We searched for the biaxial strain in the (0001) plane at which the density of NiCu3 (R-3m) equals 9.20 g/cm³ to within 0.02 g/cm³. All runs used CHGNet 0.3.0 as implemented in the chgnet package. Calculations are available only at -2, -1, 0, +1 and +2 %.

A first calculation at 0 % yielded 8.99 g/cm³.

So far the result is too low. It is known that stretching a crystal usually lowers its density. The search therefore moves to −2 %. There the value is 9.20 g/cm³.

This lies within the tolerance of the target value. No further runs are needed.